Target: a change in volume per atom of -2.161 % for BP (zinc blende), with a tolerance of 0.200 %. The setting to vary is the pressure, and the calculations use PBEsol in Quantum ESPRESSO. Only the settings 2, 4, 6 and 8 GPa are available, so the search is limited to these values.

The search opens with a run at 2 GPa, which gives -1.149 %. The value from the first run, made at the extreme setting, is too high. With only one direction left, we take 4 GPa next. The result is -2.236 %. That is within the tolerance, and the search ends after two runs.